### The maximum zone-centre phonon frequency without LO shift we want: a search through crystals that contain zinc

I search 10 crystals that contain zinc for a maximum zone-centre phonon frequency without LO shift of 642.66 cm⁻¹, within 20.00 cm⁻¹. Each candidate gets its own SevenNet-0 calculation in SevenNet.

Earlier calculations give the bulk modulus for each candidate, listed below.

```
candidate   structure  bulk modulus (GPa)
ZnCd4O5          R-3m                 142
La6ZnInC2      P4/mmm                  51
ZnCdSnO4         Pmma                 132
MgZr4ZnO10       Amm2                 141
Ba4ZnCdSn2       R-3m                  20
Zn4SiSnO8        C2/m                 156
ZnIn4SiN6          Cm                 132
Ca3ZnS4         Pm-3m                  64
Y4ZnAs4O        P-43m                  60
ZnCdSn2O4      P4/mmm                 119
```

Earlier results for crystals that contain zinc show that those with a higher bulk modulus mostly have a higher maximum zone-centre phonon frequency without LO shift, and I use that to guide the choice.

For Ba4ZnCdSn2, the first candidate, the maximum zone-centre phonon frequency without LO shift comes out at 61.99 cm⁻¹.

That is too low, so I take a crystal with a higher bulk modulus next: ZnCd4O5, whose bulk modulus is 142 GPa. It gives 425.68 cm⁻¹.

The result falls short, so a crystal with a higher bulk modulus comes next. For Zn4SiSnO8 (156 GPa) I get 641.49 cm⁻¹.

That is within the tolerance, so this is the crystal the search was for.